## Finding the biaxial strain in the (0001) plane at which BaAlGe (P-6m2) reaches the wanted Fermi velocity

I search for the biaxial strain in the (0001) plane that gives BaAlGe (P-6m2) a Fermi velocity of 4.76 ×10⁵ m/s, within 0.01 ×10⁵ m/s. The runs use PBEsol in SIESTA. The available runs cover 0, +0.75, +1.5 and +2.25 %, with nothing in between.

At 0 %, the first run comes out at 4.64 ×10⁵ m/s. A value below the target came from the very first run, which used an extreme setting. Only the settings on the opposite side are left, and +0.75 % is tried next, giving 4.67 ×10⁵ m/s. That is the right direction, but not yet far enough. At +1.5 %, further on, I get 4.71 ×10⁵ m/s. Drawing a straight line through the last two results, I expect the target near +2.44 %. I run the nearest available setting, +2.25 %, and get 4.76 ×10⁵ m/s. That result is close enough to 4.76 ×10⁵ m/s, and the search ends after four runs.